PBE+D3(BJ) calculations in VASP 6.6.1 are used to find at which biaxial strain in the (0001) plane the volume per atom of TaW2MoSe8 (P3m1) equals 19.41 Å³, within 0.06 Å³. Calculations can be carried out only at the following settings: -3.6, -2.4, -1.2 and 0 %.

Starting at 0 %, the result is 20.19 Å³. It is known that stretching a crystal usually gives it more volume. With the current value too high, the search moves to -2.4 %, and the run returns 19.41 Å³. The search is complete, since this value is within the tolerance.